Which of 9 crystals that contain gallium has a shear modulus of 47.5 GPa, within 0.8 GPa? We calculate the shear modulus one candidate at a time with PBE+D3 in GPAW.

For each candidate, the mean nearest-neighbour distance from earlier calculations is listed here.

| candidate | structure | mean nearest-neighbour distance (Å) |
|---|---|---|
| Al2GaAs3 | Imm2 | 2.470 |
| GaAs | wurtzite | 2.478 |
| GaSb | wurtzite | 2.667 |
| GaP | zinc blende | 2.387 |
| GaAs | zinc blende | 2.480 |
| Al2GaAsP2 | Imm2 | 2.391 |
| GaP | R-3m | 2.311 |
| Ga4Te3S | P3m1 | 2.533 |
| Al2GaP3 | Imm2 | 2.374 |

Earlier results for crystals that contain gallium show that those with a larger mean nearest-neighbour distance mostly have a lower shear modulus. We use this to guide the choice.

We start with GaSb. Its shear modulus comes out as 29.3 GPa. The result is below the target, which points to a crystal with a smaller mean nearest-neighbour distance. For GaAs (zinc blende), with a mean nearest-neighbour distance of 2.480 Å, the value obtained is 40.6 GPa. A straight line through the last two results puts the target at a mean nearest-neighbour distance of about 2.366 Å. Of the remaining candidates, Al2GaP3 comes closest, with 2.374 Å, and gives 47.5 GPa. The value is within the tolerance, so the search ends with this crystal after three runs.